The target is a Young's modulus of 283.7 GPa, within 9.0 GPa, among 15 crystals of space group P4/mmm. We evaluate the candidates singly with SevenNet-0 in SevenNet 0.13.0. Earlier calculations give the mean nearest-neighbour distance of each candidate, as the table lists.

| candidate | mean nearest-neighbour distance (Å) |
|---|---|
| La3Al2FeO9 | 2.0654 |
| Sc3InN4 | 2.2580 |
| Li2MgAg | 2.8768 |
| HfTiPb2O6 | 2.1666 |
| Ba2LiGaO4 | 2.1257 |
| SnPb3Te4 | 3.2435 |
| LaLuAl2O6 | 2.0105 |
| TaNbW2 | 2.8098 |
| Sr2ScNbO6 | 2.1609 |
| Ca2SnPbO6 | 2.2181 |
| Y3InP2N2 | 2.6507 |
| BaCaV2O6 | 2.0983 |
| WMoO6 | 1.9251 |
| YAlN2 | 2.2992 |
| YScN2 | 2.3678 |

The search draws on earlier results for crystals of space group P4/mmm, in which the Young's modulus is mostly lower where the mean nearest-neighbour distance is larger.

Our first calculation, on YAlN2, returns 255.1 GPa.

Since the value lies below the target, we choose a smaller mean nearest-neighbour distance and calculate HfTiPb2O6 (2.1666 Å), which gives 212.4 GPa.

The result for HfTiPb2O6 moves away from the target, against the rule of thumb, so the mean nearest-neighbour distance is not all that counts. The search goes on. Since the value lies below the target, we choose a smaller mean nearest-neighbour distance and calculate WMoO6 (1.9251 Å), which gives 281.6 GPa.

This crystal is the one the search looks for, so it ends here.